For AgInTe2 (I-42d), the change in volume per atom depends on the pressure. Runs with r2SCAN in the unnamed code find the pressure that gives -3.249 %, within 0.200 %. The available settings are 0.5, 1, 1.5 and 2 GPa. No other setting can be run.

Run 1 is at 2 GPa. It gives -4.221 %. Run 1 was at an end of the available range. The value was too low. The search continues on the one remaining side. Setting 1 GPa gives -2.246 %. A straight line through the last two runs reaches the target at about 1.51 GPa. The nearest available setting is 1.5 GPa. It gives -3.262 %. This is within the tolerance. The search ends.

All runs described above are given below, in order.

```
pressure (GPa),change in volume (%)
2,-4.221
1,-2.246
1.5,-3.262
```